Target: mean nearest-neighbour distance of InP (zinc blende) equal to 2.5858 Å within 0.0020 Å, varying biaxial strain in the (110) plane. Method PBE, code Quantum ESPRESSO 7.5. There are no runs outside -1.2, 0, +1.2 and +2.4 %, so intermediate settings cannot be checked.

Starting at 0 % gives 2.5784 Å. The last value is too low, and stretching a crystal usually moves its atoms apart. The next setting is therefore +1.2 %, with a result of 2.5863 Å. That is within the tolerance of the target, so the search stops here after two runs. If exactly 2.5858 Å is wanted, interpolating the runs gives roughly +1.12 %.